# Search over pressure for a chosen volume per atom in Si3Ge2Sn3C4 (P3m1)

The aim is to find the pressure at which the volume per atom of Si3Ge2Sn3C4 (P3m1) reaches 16.055 Å³, to within 0.030 Å³. The volume per atom is calculated with r2SCAN+rVV10 in the unnamed code. Calculations are available only at the following settings: 0, 1, 2, 3 and 4 GPa.

The first setting tried is 0 GPa, and the value there is 16.721 Å³. It is known that pressure lowers the volume per atom. With the current value too high, the next run therefore uses 2 GPa and returns 16.357 Å³. Drawing a straight line through the last two results gives about 3.7 GPa for the target. The run is made at 4 GPa, the nearest available setting, and yields 16.044 Å³. As this falls within the tolerance, the search is complete.